### Effective electron mass across crystals that contain silicon

Which of 17 crystals that contain silicon gives an effective electron mass of 0.375 mₑ? We accept results within 0.080 mₑ. Calculations use PBE in GPAW, one candidate at a time.

Earlier calculations give the minimum direct gap of each candidate. The table below lists them.

| candidate | minimum direct gap (eV) |
|---|---|
| SiGe2SnO8 (Cmm2) | 1.397 |
| Zr2Si2SO7 (Cm) | 3.116 |
| SiPbB12 (P4/mmm) | 0.399 |
| SiGePb2C4 (P3m1) | 0.349 |
| SnSiO4 (I4_1md) | 2.152 |
| SiO2 (P4_2/mnm) | 4.867 |
| Si2SnO6 (C222) | 3.190 |
| Rb2SiF6 (Fm-3m) | 7.076 |
| SiGeSn2O8 (Immm) | 1.210 |
| Ba3SiSe (P3m1) | 0.413 |
| HfSi2SnO8 (C2) | 3.402 |
| Zr2TiSiO8 (I-4) | 3.391 |
| HfSiO4 (I4_1md) | 3.168 |
| HfSiGe4N8 (C2/m) | 0.878 |
| SnSiO4 (P6_3mc) | 2.790 |
| SiGe3O8 (C2/m) | 1.813 |
| ZrSi5N8 (R-3m) | 1.574 |

The choice is guided by earlier results for crystals that contain silicon. They show that a larger minimum direct gap mostly comes with a larger effective electron mass.

We start with Rb2SiF6. The result is 0.539 mₑ. Above target. The next choice is SiO2, with a smaller minimum direct gap of 4.867 eV. Its result is 0.425 mₑ. This is the crystal the search was after. It took two runs to find it.